Finding the biaxial strain in the (010) plane that gives TiAlCoIr (Pmmm) a target density

Here we search for the biaxial strain in the (010) plane that brings the density of TiAlCoIr (Pmmm) to 10.185 g/cm³ within 0.020 g/cm³, using PBE in VASP. The available settings are -2, -1, 0, +1 and +2 %, and no others can be used for a run.

At 0 %, the starting point, the result is 9.974 g/cm³. The current value is too low, and since stretching a crystal usually lowers its density, we choose -2 % for the next run. It yields 10.194 g/cm³. With this, we are within the tolerance of the target, and no further runs are needed. To hit 10.185 g/cm³ exactly, interpolation between the runs suggests about -1.92 %.